On the pressure required for a given mean nearest-neighbour distance of Au2S (Pn-3m)

This section seeks the pressure that brings the mean nearest-neighbour distance of Au2S (Pn-3m) to 2.268 Å within 0.002 Å, using a series of r2SCAN calculations in VASP. The set of settings at which calculations were possible is limited to 0, 1, 2 and 4 GPa.

A first run is made at 0 GPa, giving 2.285 Å.

At this stage the result is too high. It is known that pressure usually brings the atoms closer together, and the search therefore moves to 2 GPa. This setting gives 2.267 Å.

Since this agrees with the target of 2.268 Å to within the tolerance, the search concludes after two runs.